Goal: an effective electron mass of 0.21 mₑ ± 0.01 mₑ among 9 crystals that contain lead. Candidates are calculated one by one (PBEsol, CP2K 2026.2). The table lists the band gap of every candidate, as known from earlier calculations.

```
candidate          band gap (eV)
Zr2HfPb3O9 (P3m1)            2.8
Pb2SO5 (C2/m)                2.9
CaHf2PbO6 (P4mm)             2.9
CdPbSeS (R3m)                0.5
Cd2Pb2TeSe2S (Pc)            0.3
BaZr2PbO6 (I-42m)            3.2
CdPbTe2 (P3m1)               0.5
ZrSnPb2O6 (P4mm)             2.2
BaZr2PbO6 (Pmm2)             3.3
```

Earlier results for crystals that contain lead show that those with a larger band gap mostly have a larger effective electron mass. This guides the choice. Start with ZrSnPb2O6: 0.33 mₑ. To come down, the search turns to a smaller band gap: CdPbSeS (band gap 0.5 eV) yields 0.21 mₑ. So this crystal is the one sought.